At which strain along [111] under uniaxial stress does CsPbBr3 (cubic perovskite) have a uniaxial stress of −0.12 GPa, within 0.02 GPa? We answer this question with r2SCAN calculations in VASP 6.6.1. We can only run the calculations at -1.6, -0.8, +0.8 and +1.6 %.

We start at +1.6 % and obtain 0.21 GPa. The current value is too high, and more stretching needs more tensile stress. The next setting is therefore +0.8 %. It returns 0.11 GPa.

Drawing a straight line through the last two results, we place the target at about −1.04 %. At −0.8 %, the nearest setting we can use, the result is −0.11 GPa. Since the value is within the tolerance, the search ends.

To keep track of the steps, the table below sets out every run in the order in which it happens.

```
strain (%),uniaxial stress (GPa)
1.6,0.21
0.8,0.11
-0.8,-0.11
```